Calculations with PBE+D3(BJ) in GPAW determine at which biaxial strain in the (0001) plane the band gap of GaIn3Se3S (P3m1) comes to 1.030 eV within 0.040 eV. The available settings are limited to -4.5, -3, -1.5 and 0 %.

The search begins at -1.5 %, which gives 0.756 eV. The value falls short of the target. To find the direction, we run a second calculation at -3 %, which gives 1.034 eV. The search ends at -3 %, which gives 1.034 eV and thus meets the target.